**Which of the crystals that contain aluminium reaches the target shear modulus**

The target is a shear modulus of 76 GPa, within 4 GPa, among 15 crystals that contain aluminium. We evaluate the candidates singly with PET-OMAD-S+D3(BJ) in UPET 0.3.1. Earlier calculations give the formation energy of each candidate, as the table lists.

```
candidate,structure,formation energy (eV/atom)
Zn6AlGa2BN8,P1,-0.2782
ScAl2InN4,P-42m,-1.1683
Al6SbAsP4,Cm,-0.3862
Y2ScAlN4,Cm,-1.7514
AlAgSi2N4,I-4,-0.9683
NaAlSi2N4,I-4,-1.1739
AlP,zinc blende,-0.5116
Sc2AlInN4,P3m1,-1.2573
YSc2AlN4,Cccm,-1.7917
Mg2AlAgS4,I-42m,-1.1553
Al2SeS,P-6m2,-0.7388
Al3AsPN,P3m1,-0.4769
Y2Sc3AlN6,C2/m,-1.9086
MgZn5Al4N8,C2,-0.6457
Al3InAs2N2,C2,-0.5868
```

Earlier results for crystals that contain aluminium show that those with a higher formation energy mostly have a lower shear modulus. This guides the choice of candidates.

For MgZn5Al4N8, the first candidate, we obtain a shear modulus of 33 GPa. Too low. The next candidate, NaAlSi2N4, has a lower formation energy (-1.1739 eV/atom) and yields 77 GPa. It is the crystal the search is after, so no further candidate is checked.